## A target formation energy among crystals that contain tungsten

Which of 11 crystals that contain tungsten has a formation energy of −0.6545 eV/atom, within 0.0300 eV/atom? The formation energy is calculated with PBE+D3(BJ) in GPAW, one candidate at a time. From earlier calculations, the volume per atom of every candidate is already known.

<table>
<tr><th>candidate</th><th>structure</th><th>volume per atom (Å³)</th></tr>
<tr><td>ReW3Se8</td><td>P-6m2</td><td>19.7</td></tr>
<tr><td>ZrWTeS3</td><td>P-6m2</td><td>20.4</td></tr>
<tr><td>WO2</td><td>R3m</td><td>11.5</td></tr>
<tr><td>WSnTeS3</td><td>P3m1</td><td>21.0</td></tr>
<tr><td>ReWMo2S8</td><td>P3m1</td><td>17.2</td></tr>
<tr><td>W2Mo2Se7S</td><td>Pm</td><td>19.4</td></tr>
<tr><td>WSe2</td><td>Pmn2_1</td><td>20.4</td></tr>
<tr><td>VWS4</td><td>C2/m</td><td>16.9</td></tr>
<tr><td>NbWTe4</td><td>Pmn2_1</td><td>24.7</td></tr>
<tr><td>WPI</td><td>P-6m2</td><td>19.7</td></tr>
<tr><td>ReW3S8</td><td>P-6m2</td><td>17.3</td></tr>
</table>

Earlier results for crystals that contain tungsten link volume per atom and formation energy: where the volume per atom is larger, the formation energy is mostly higher. This rule guides the search.

Calculated first, WPI gives a formation energy of 0.2075 eV/atom.

The result is too high. Next is VWS4, whose volume per atom is smaller at 16.9 Å³, and it gives −0.9671 eV/atom.

By a straight line through the last two results, the target lies at a volume per atom of roughly 17.6 Å³. Next is ReW3S8 (17.3 Å³), with a result of −0.8183 eV/atom.

The value falls short, so the next candidate has a larger volume per atom: W2Mo2Se7S (19.4 Å³), giving −0.6712 eV/atom.

Its result matches the target of −0.6545 eV/atom within the tolerance, and the search stops after four runs.